The pressure is varied until the lattice parameter a of NbSbO4 (Cmmm) lies within 0.01 Å of 6.87 Å. The lattice parameter a is obtained with PBEsol in Quantum ESPRESSO 7.5. Only the settings 0, 4, 8 and 12 GPa are available for calculation.

A first calculation at 0 GPa gives 7.03 Å. The search has so far given a value that is too high. We used the fact that pressure usually shortens the lattice parameters to choose the next setting. That setting is 8 GPa. The result is 6.92 Å. A straight line through the last two runs reaches the target at about 11.6 GPa. The nearest available setting is 12 GPa, which gives 6.86 Å. This result matches the target of 6.87 Å within the tolerance. The search ends here, after three runs.